**Setting the density of SiO2 (P6_222) by share of Si replaced by C**

For SiO2 (P6_222), which share of Si replaced by C gives a density of 2.4 g/cm³ within 0.1 g/cm³? Calculations with PBEsol in ABINIT answer this. The run grid is fixed at 0, 33.3, 66.7 and 100 %. Points between these settings cannot be run.

Run 1 at 66.7 % gives 2.8 g/cm³.

Too high. The direction is not yet known. A probe at 33.3 % gives 2.6 g/cm³.

Still short of the target. We continue in the same direction to 0 % and get 2.4 g/cm³.

This falls within the tolerance, and the search is done.